Which of 12 crystals that contain gold has a volume per atom of 21.59 Å³, within 0.20 Å³? Calculations in the unnamed code with r2SCAN+rVV10+SOC answer this, one candidate after another.

The table below lists the mean atomic mass of each candidate. These values are already known.

```
candidate	structure	mean atomic mass (u)
Zr5AuSn3	P6_3/mcm	112
Mg2GaAuS4	I-42m	55
Au3Pd	Pmm2	174
InAg2Au	P4/mmm	132
LaCuAuGe2	I-4m2	109
AgAu2Sn	P-6m2	155
CuAu3	Pmm2	164
Ni5AuSn6	R-3	100
In2AuCl3	P-3m1	89
Zr10CuAuSn6	P-31m	105
InAu3	Pmm2	176
AgAu3	Pmm2	175
```

We use a rule from earlier results for crystals that contain gold. In these crystals, the volume per atom mostly falls as the mean atomic mass rises. So a higher mean atomic mass points to a smaller volume per atom.

The search begins with Au3Pd, which gives 16.47 Å³. This is below the target. A lower mean atomic mass should help. Zr10CuAuSn6 has a mean atomic mass of 105 u, and its result is 21.24 Å³. Drawing a straight line through the two latest results gives a mean atomic mass of about 100 u. The nearest candidate left is Ni5AuSn6, with a mean atomic mass of 100 u. Its result is 17.63 Å³. The result for Ni5AuSn6 moved away from the target. This goes against the rule of thumb. So the mean atomic mass is not all that counts. The search goes on. Since the result is too low, the next candidate has a lower mean atomic mass. It is Mg2GaAuS4, whose mean atomic mass is 55 u. The calculation gives 21.57 Å³. The result lies within the tolerance. So this is the crystal sought.